The task is to find the share of In replaced by Al at which GaIn2Sb3 (Cc) has a volume per atom of 32.1 Å³, to within 0.2 Å³. The answer is sought through r2SCAN calculations in VASP. The available runs are limited to the settings 0, 25, 50, 75 and 100 %.

A first run at 0 % gives 33.0 Å³.

At the extreme setting used first, the value was too high. This leaves only the settings on one side to be tried. The run at 50 % gives 31.0 Å³.

Drawing a straight line through the two latest results gives roughly 22 %. The run is made at 25 %, the nearest available, and returns 32.0 Å³.

This falls within the tolerance of the target, so the search ends.